The goal is a volume per atom of 22.24 Å³ for Zn4TeSeS2 (P3m1), within 0.02 Å³. The setting varied is the strain along [0001] under uniaxial stress. Calculations use PBEsol in GPAW. Runs are possible only at the following settings: -2, -1, 0, +1 and +2 %.

The search starts at 0 %. The result is 22.01 Å³. The current value is too low. It is known that stretching a crystal usually gives it more volume. The search therefore moves to +2 %, which gives 22.24 Å³. The target of 22.24 Å³ is reached within the tolerance. The search stops after two runs.